This memo describes a search for the strain along [100] under uniaxial stress at which YInN2 (C2/m) has a transverse strain of -0.5 %, with a tolerance of 0.1 %. The calculations use MACE-MPA-0 in MACE. Calculations are available only at the following settings: -2, -1, +1 and +2 %.

At -2 %, the initial run gives 0.5 %. At this stage the result is too high. It is known that a crystal that is stretched in one direction usually shrinks across it. The search therefore moves to +1 %, where the value is -0.2 %. Drawing a straight line through the two most recent results gives an estimate of about +2.3 %. At +2 %, the nearest setting available, the value is -0.5 %. This meets the tolerance, and the search is complete after three runs.